# Matching a target surface energy within a set of films with (11-20) faces

14 films with (11-20) faces are candidates. Goal: surface energy 0.86 J/m² within 0.05 J/m². The surface energy of each is computed in turn with PBEsol in VASP. Earlier calculations give the following values of mean nearest-neighbour distance for the candidates.

```
candidate          crystal structure    film  mean nearest-neighbour distance (Å)
AlBN2(11-20)                    P3m1   7.1 Å                               1.5919
NaTaN2(11-20)                   R-3m   7.8 Å                               2.1169
PtSb2(11-20)                   P-3m1   5.9 Å                               2.6358
MgBC(11-20)                    P-6m2   7.1 Å                               1.8597
Sn5Te4Se(11-20)                 R-3m   4.4 Å                               2.8745
Al2InSb3(11-20)                 P3m1   6.7 Å                               2.6921
Mg2Zn2SeS3(11-20)               P3m1   5.9 Å                               2.3317
ZnCu6(11-20)                    R-3m   5.1 Å                               2.4499
AlInAs2(11-20)                  P3m1   8.3 Å                               2.4872
TiAl3Cu(11-20)                  P3m1   4.2 Å                               2.5531
ZrHfCN(11-20)                   P3m1   4.8 Å                               2.1186
NiBi(11-20)                NiAs type   8.2 Å                               2.5917
LaZnAgAs2(11-20)                P3m1   8.6 Å                               2.6025
CaSi2(11-20)               CdI2 type  11.6 Å                               2.6011
```

For films with (11-20) faces, earlier results indicate that surface energies mostly fall as mean nearest-neighbour distances rise. Candidates are chosen accordingly. Al2InSb3(11-20) is calculated first: 0.57 J/m². Below target. NiBi(11-20), whose mean nearest-neighbour distance is smaller at 2.5917 Å, gives 0.93 J/m². Linear estimate: target at mean nearest-neighbour distance ≈ 2.6112 Å. The closest remaining candidate, LaZnAgAs2(11-20) at 2.6025 Å, gives 0.78 J/m². The value is too low. CaSi2(11-20), with a smaller mean nearest-neighbour distance of 2.6011 Å, comes next and gives 0.87 J/m². With a target of 0.86 J/m², this crystal meets the criterion, and no further crystals are needed.